The aim here is to find the biaxial strain in the (100) plane at which the density of TiTa2W3 (P2/m) comes to 15.385 g/cm³, within 0.040 g/cm³. Each step is an EAM calculation run in LAMMPS. Calculations are available only at -1.2, 0, +1.2 and +2.4 %, so the answer has to be one of these settings.

A first calculation at -1.2 % yields 16.111 g/cm³. Because stretching a crystal usually lowers its density and the current value is too high, the search moves to 0 %. The result there is 15.876 g/cm³. A straight line through the last two runs reaches the target at about +2.5 %. The nearest available setting is +2.4 %, which gives 15.377 g/cm³. Since this is within the tolerance of the target value, the search is complete after three runs.